Using Quantum ESPRESSO 7.5 and PBE, we search for the strain along [001] under uniaxial stress at which ZrO2 (I4_1/amd) reaches a band gap of 3.91 eV within 0.01 eV. All geometries come from an earlier relaxation with PBEsol. Calculations are available only at the following settings: -2.25, -1.5, -0.75 and 0 %.

At 0 %, the first result is 3.98 eV.

Here the first result is too high, and it came from an extreme setting. That leaves settings on one side only. Taking -1.5 % next, we obtain 3.91 eV.

We have reached the target of 3.91 eV within the tolerance, so we stop.